Pressure as a control on the density of YNbO4 (P-4m2)

Calculations with PBEsol in VASP 6.6.1 are used to determine the pressure at which YNbO4 (P-4m2) has a density of 6.296 g/cm³, to within 0.020 g/cm³. No settings other than 0, 4, 8 and 12 GPa were considered in the runs.

The first run, at 0 GPa, gives 6.041 g/cm³. The current value is too low, and the physics offers a clear guide here: pressure raises the density. Following this, the search turns to 4 GPa, where the value is 6.172 g/cm³.

The last two runs, joined by a straight line, point to roughly 7.8 GPa. At 8 GPa, the closest setting available, the value is 6.292 g/cm³. With the result now inside the tolerance, the search ends. It required three runs in all.